Here the goal is a change in volume per atom of 7.8 %, to within 0.3 %, among 12 bismuth-doped crystals. I did the calculations one by one with PBE in VASP. From earlier calculations I already had the distance to the site's neighbours of each candidate:

| candidate | crystal structure | defect | mean distance to neighbours (Å) |
|---|---|---|---|
| MgMnTe2 | P-4m2 | Bi-doped, cell of 32 atoms | 3.08 |
| MgZnO2 | P3m1 | Bi-doped, cell of 36 atoms | 2.26 |
| V6SnSb | Pm-3 | Bi-doped, cell of 32 atoms | 2.81 |
| Cu2Sb | P4/nmm | Bi-doped, cell of 24 atoms | 2.86 |
| HfTiO4 | I-4m2 | Bi-doped, cell of 30 atoms | 2.22 |
| SiGeO4 | P2_12_12 | Bi-doped, cell of 24 atoms | 2.16 |
| SrTiO3 | P4mm | Bi-doped, cell of 30 atoms | 2.18 |
| Zr2SiGeO8 | I-4 | Bi-doped, cell of 24 atoms | 2.36 |
| SrNb2PbO6 | P4/mmm | Bi-doped, cell of 40 atoms | 2.98 |
| Pb3TeSeS | P3m1 | Bi-doped, cell of 24 atoms | 3.22 |
| SiGe | R3m | Bi-doped, cell of 42 atoms | 2.71 |
| Si2Ge3Sn | I-4m2 | Bi-doped, cell of 30 atoms | 2.75 |

Among bismuth-doped crystals, a larger distance to the site's neighbours has mostly gone with a smaller change in volume per atom in earlier results. I relied on that when picking candidates.

The first candidate is Bi-doped MgMnTe2, and its change in volume per atom comes out as 2.4 %.

The value is too low, so Bi-doped MgZnO2 is tried next for its smaller distance to the site's neighbours of 2.26 Å. It gives 4.2 %.

That is too low. The next candidate has a smaller distance to the site's neighbours. It is Bi-doped SiGeO4, at 2.16 Å, and it gives 7.8 %.

So this is the crystal I was looking for.